The task is to find the biaxial strain in the (0001) plane that brings the minimum direct gap of Zn2SiSnO6 (R3) to 4.163 eV, within 0.020 eV. Each run is a calculation with GLLB-SC in GPAW 26.7.0. The geometries used here come from an earlier relaxation with PBEsol. Runs are possible only at the settings 0, +0.8, +1.6 and +2.4 %.

Start with a run at 0 %. This gives 4.605 eV. The first setting lies at the end of the range. Its value is too high. So the search continues on the one side that is left, with +1.6 %. This gives 4.322 eV. A linear estimate from the last two runs gives about +2.50 %. The nearest setting we can use is +2.4 %. There the value is 4.167 eV. This is within the tolerance. The search ends here.